**Search over the share of Br replaced by Cl for a target mean nearest-neighbour distance of Ta3Br8 (single layer)**

For Ta3Br8 (single layer), the share of Br replaced by Cl giving a mean nearest-neighbour distance of 2.5082 Å (within 0.0070 Å) is determined by a series of PBEsol runs in VASP. Calculations are available for 0, 25, 50, 87.5 and 100 % only.

At 0 %, the first run yields 2.6045 Å. Since the value at the extreme setting was already too high, the search is limited to the settings on one side. 50 % is tried next and gives 2.5095 Å. This result lies within the tolerance, so no further runs are made.